The question is which of 8 crystals of four elements has an effective hole mass of 0.40 mₑ, within 0.02 mₑ. The effective hole mass is calculated with PBEsol in FLEUR, one candidate at a time. Structures were not relaxed in this step. They had been relaxed beforehand with PBE+D3(BJ). For each candidate, the band gap was calculated earlier. The table below collects these values.

| candidate | structure | band gap (eV) |
|---|---|---|
| InBiTeSe2 | R3m | 0.40 |
| BiAsTeSe2 | R3m | 0.38 |
| WMoTe2Se2 | P3m1 | 0.59 |
| HfSnSe3S | P3m1 | 0.41 |
| GaInSeS | R3m | 0.44 |
| LiAuICl | Pmm2 | 1.19 |
| WMoSe2S2 | P-6m2 | 0.58 |
| LuTlPI | R3m | 1.53 |

Earlier results cover crystals of four elements. Within this group, the effective hole mass is mostly larger when the band gap is larger. This trend guides the next choice.

The first calculation is for LiAuICl. The result is 0.49 mₑ. Too high. The next pick is WMoSe2S2, whose band gap is smaller, at 0.58 eV. It gives 0.75 mₑ. With WMoSe2S2, the value moved the wrong way. So the band gap alone does not decide the outcome. Since the value is too high, InBiTeSe2 follows. Its band gap of 0.40 eV is smaller. The calculation gives 0.41 mₑ. The tolerance is met. This crystal is the result of the search.